We look among 9 crystals that contain tantalum for one with a density of states near the Fermi level of 0.50 states/eV per atom, to within 0.01 states/eV per atom. Each candidate is calculated separately with revPBE in GPAW. Before these calculations, all structures had been relaxed with PBEsol. We already have the mean atomic mass for all candidates, as listed here.

```
candidate	mean atomic mass (u)
TiTaO4 (Cmmm)	49
TaNb2Re (P2/m)	138
Ta3V3GaGe (R3)	105
TiTaS4 (Cmmm)	60
TaNbMo2 (P2/m)	116
TiTaSi2Ge2 (C2)	72
TiTaSe4 (Cmmm)	91
TaNi3Si3Ge (Pm)	64
Ta2NbGe6 (C222)	99
```

Earlier results for crystals that contain tantalum show that those with a higher mean atomic mass mostly have a higher density of states near the Fermi level. We use this to guide the choice of the next candidate.

Starting with TiTaS4, we obtain 0.47 states/eV per atom.

Since the value is too low, the next choice is TaNi3Si3Ge, whose mean atomic mass of 64 u is higher. It yields 0.42 states/eV per atom.

The rule of thumb failed for TaNi3Si3Ge, whose result moved away from the target. Mean atomic mass is only part of the picture, and the search goes on. Since the value is too low, the next choice is TiTaSi2Ge2, whose mean atomic mass of 72 u is higher. It yields 0.28 states/eV per atom.

The result for TiTaSi2Ge2 moved away from the target, against the rule of thumb, so mean atomic mass is not all that counts. The search continues. To bring the value up toward the target, we try a higher mean atomic mass. TiTaSe4, at 91 u, gives 0.51 states/eV per atom.

This crystal meets the target of 0.50 states/eV per atom within the tolerance, so it is the one we were looking for, found after four runs.